Finding the biaxial strain in the (0001) plane that gives Sr2NCl (R-3m) a chosen volume per atom

I wanted to know at which biaxial strain in the (0001) plane the volume per atom of Sr2NCl (R-3m) reaches 22.6 Å³, within 0.1 Å³. I answered this with calculations using PET-MAD-S 1.6 in UPET 0.3.1. My runs can be set up at -4.5, -3, -1.5 and 0 % and nowhere else.

My first run was at 0 %, and the result is 23.2 Å³. The current value is too high. From physics, stretching a crystal usually gives it more volume. The next setting is therefore -1.5 %, and there the value is 22.7 Å³. The run at -1.5 % gives 22.7 Å³ and meets the target of 22.6 Å³, after two runs.